The minimum direct gap of ZnCO3 (R-3c) as a function of pressure

Calculations with PBE, run in GPAW, were set up to find the pressure at which the minimum direct gap of ZnCO3 (R-3c) reached 4.66 eV, give or take 0.01 eV. Only a fixed set of settings was available for the simulations: 0, 2.5, 5 and 10 GPa.

The search began at 2.5 GPa, which gave 4.62 eV. The first value was too low. Without knowing which way to move, we ran a second calculation at 5 GPa, which gave 4.66 eV. The value was within the tolerance of the target, which ended the search after two runs.